## Matching a wanted Young's modulus within a set of crystals of space group P6_3/mmc

Using PBEsol in VASP 6.6.1, we calculate the Young's modulus of 12 crystals of space group P6_3/mmc one by one until a value of 94.61 GPa, within 5.00 GPa, turns up.

The candidates and their mean nearest-neighbour distance, as found in earlier calculations, are these:

```
candidate  mean nearest-neighbour distance (Å)
LiTaSe2                                 2.6083
YInCd2O5                                2.1654
Nb2SN                                   2.2745
GaCuSe2                                 2.3248
RbAuTe                                  3.0533
Li3P                                    2.4578
NaCl                                    2.7277
CaSe                                    2.8682
AlAgO2                                  1.9617
LaLuO3                                  2.2140
SrLiP                                   2.7374
LaCuO2                                  1.9520
```

Earlier results for crystals of space group P6_3/mmc point to a trend. A larger mean nearest-neighbour distance mostly comes with a lower Young's modulus, so we pick candidates accordingly.

First up is AlAgO2, which gives 171.15 GPa. The last value is too high. A larger mean nearest-neighbour distance points to Li3P, at 2.4578 Å, which gives 83.80 GPa. A straight line through the last two results puts the target at a mean nearest-neighbour distance of about 2.3964 Å. Of the remaining candidates, GaCuSe2 comes closest, with 2.3248 Å, and gives 34.14 GPa. Contrary to the rule of thumb, GaCuSe2 takes us further from the target. The mean nearest-neighbour distance is clearly not the only factor, and we continue. Because the result is too low, YInCd2O5 is calculated next. Its mean nearest-neighbour distance of 2.1654 Å is smaller, and it yields 93.17 GPa. The value is within the tolerance, so the search ends with this crystal after four runs.